**Screening crystals that contain silicon by band gap**

The task is to find, among 14 crystals that contain silicon, one with a band gap of 6.5 eV within 0.2 eV. Candidates are calculated one after another using r2SCAN+D4 in the unnamed plane-wave code.

From previous calculations we already know the mean nearest-neighbour distance of each candidate. These values are collected in the following table.

| candidate | structure | mean nearest-neighbour distance (Å) |
|---|---|---|
| Li2MgSiS4 | Pmn2_1 | 2.228 |
| SiO2 | Pa-3 | 1.812 |
| MgAg2SiS4 | Pmn2_1 | 2.261 |
| AlAgSiS4 | I-4 | 2.207 |
| AlAgSiTe4 | I-4 | 2.583 |
| Si3N4 | Fd-3m | 1.798 |
| Sr3SiO | Pnma | 2.676 |
| BaLi2Si4 | Ima2 | 2.608 |
| Al2Ga2SiO8 | C2/m | 1.768 |
| Cs2BaSi4 | Ima2 | 2.867 |
| SiS2 | Ibam | 2.131 |
| MgSiO3 | Cmcm | 1.840 |
| SiO2 | P4_12_12 | 1.612 |
| GaCuSiO4 | Cc | 1.692 |

For crystals that contain silicon, previous calculations suggest that as the mean nearest-neighbour distance rises, the band gap tends to fall. We choose the next candidate on that basis. The search begins with AlAgSiS4, for which the result is 3.4 eV. The value lies below the target, and the next choice is therefore SiO2 (P4_12_12), with a smaller mean nearest-neighbour distance of 1.612 Å. Its result is 6.4 eV. The target of 6.5 eV is met within the tolerance, so this is the crystal we wanted.